The target for CaSn3 (Cu3Au type) is a transverse strain of −0.354 %, within 0.050 %. The setting to find is the strain along [110] under uniaxial stress, and r2SCAN calculations in VASP 6.6.1 are used for it. The choice is limited to -2, -1, +1 and +2 %. Settings in between can't be run.

A first run at +1 % comes out at −0.241 %. So far the result is too high. We know that a crystal that is stretched in one direction usually shrinks across it. That points to +2 %, which gives −0.492 %. No available setting hits −0.354 %. It lies between the results of the neighbouring settings +1 % and +2 %, and both miss the tolerance. Closest is +1 % at −0.241 %. By linear interpolation, the target would be reached at about +1.5 %.